# The ionisation energy of films that contain bismuth and the search for a given value

Which of 11 films that contain bismuth has an ionisation energy of 6.150 eV, within 0.060 eV? To find out, I calculated the ionisation energy of the candidates one at a time with PBE in VASP. From earlier calculations, the mean nearest-neighbour distance of every candidate is already known. The values are as follows.

| candidate | crystal structure | film | mean nearest-neighbour distance (Å) |
|---|---|---|---|
| Bi3SbTe5Se(010) | Cm | 4.3 Å | 2.7993 |
| Y2Pt2BiSb(11-20) | R3m | 4.7 Å | 2.7162 |
| CsRb2Bi(0001) | – | 12 Å, Cs at the surface | 3.8741 |
| BiSbO4(010) | Cmmm | 3.7 Å | 2.1074 |
| LuYBiAs(11-20) | R3m | 6.3 Å | 2.9024 |
| KBiS2(11-20) | R-3m | 6.2 Å | 2.8826 |
| Cd2Si2BiAs3(11-20) | – | 8 Å, Bi at the surface | 2.4602 |
| BaCd2BiSb(11-20) | P3m1 | 9.9 Å | 3.0324 |
| AgBiS2(11-20) | R-3m | 8.1 Å | 2.4785 |
| BiSb(11-20) | R3m | 9.0 Å | 3.0120 |
| CdSnBiP(11-20) | R3m | 8.9 Å | 2.6210 |

In earlier results for films that contain bismuth, the mean nearest-neighbour distances and ionisation energies mostly move in opposite directions, a larger mean nearest-neighbour distance going with a lower ionisation energy. I used this when choosing among the candidates.

The first candidate was AgBiS2(11-20), for which the ionisation energy came out as 4.784 eV. As the value was too low, I moved to BiSbO4(010), whose mean nearest-neighbour distance of 2.1074 Å is smaller. It gave 6.167 eV. This is the crystal sought. The search took two runs in total.